**Setting the ionisation energy of CrClO (single layer): a search over strain along the line at right angles to a shortest lattice vector under uniaxial stress**

CrClO (single layer): the strain along the line at right angles to a shortest lattice vector under uniaxial stress is sought at which the ionisation energy equals 7.693 eV within 0.007 eV. Runs use HSE06 in VASP. Structures: relaxed with r2SCAN prior to these calculations. The available settings are limited to -1, -0.5, 0, +0.5 and +1 %.

Starting at 0 %, the calculation gives 7.663 eV. The result falls short of the target, but one point does not fix the direction. Second run at +1 %: 7.732 eV. By a linear estimate the target lies at about +0.43 %. The next run is at the nearest available setting, +0.5 %: 7.698 eV. The result lies within tolerance. Total: three runs.